**Screening of crystals of space group C2/m for a chosen volume per atom**

Goal: a volume per atom of 11.92 Å³ (tolerance 0.30 Å³) among 15 crystals of space group C2/m. Method: PBE+U in VASP 6.6.1, one candidate per run.

Below, each candidate is shown with its mean atomic mass, known in advance.

```
candidate     mean atomic mass (u)
Li3CrP2O8                       19
Cs2VCu3F12                      41
Cs2Ti4Cr2O13                    37
Li2V6O13                        25
Cr2NiCu3O6                      37
Na2Ti4Cr2O13                    26
Mn4Tl2O9                        52
CrFe2MoO8                       32
GdHo2NiOs                      147
LiFeSe2O8                       29
Na3Cr2SbO6                      33
Ti2FeAgF11                      31
Ca2Eu2Ni3B5                     51
V2Cr2TlO10                      38
MnZn3P2O9                       30
```

Earlier results for crystals of space group C2/m link the two properties: a higher mean atomic mass mostly means a larger volume per atom. I pick the candidate accordingly. My first calculation was for Cs2Ti4Cr2O13. It gave 13.57 Å³. The result is above the target. Next came Li2V6O13, with a lower mean atomic mass of 25 u, which gave 11.70 Å³. That matches the target of 11.92 Å³ within the tolerance, so this is the crystal I was after.